This search covers 11 crystals of four elements. The goal is an effective electron mass of 0.20 mₑ, within 0.05 mₑ. Candidates are calculated one at a time with PBEsol in VASP. The table below lists the minimum direct gap of each candidate from earlier calculations.

| candidate | structure | minimum direct gap (eV) |
|---|---|---|
| Cs2Cd2Br3Cl3 | R-3m | 0.964 |
| Si2As3PO14 | P1 | 2.692 |
| CsPH2O4 | P2_1/m | 5.425 |
| MgPbSeS | P3m1 | 1.712 |
| NbAlSi2O8 | I-4m2 | 3.576 |
| SnBN2Cl | I-4m2 | 1.338 |
| Zn3CdSe3S | R3m | 1.092 |
| Li4MgCdO4 | C2/m | 1.719 |
| Mg4GeSnO8 | P3m1 | 2.633 |
| La2ZrZnO6 | R-3 | 3.776 |
| KLaSn2O6 | I-42m | 1.694 |

Among crystals of four elements, a larger minimum direct gap mostly goes with a larger effective electron mass. This is known from earlier results. It guides the choice of candidates.

We start with KLaSn2O6. The result is 0.32 mₑ. The last result is too high. We therefore try SnBN2Cl, whose minimum direct gap of 1.338 eV is smaller. This gives 0.24 mₑ. This is the crystal we were looking for. The search stops here.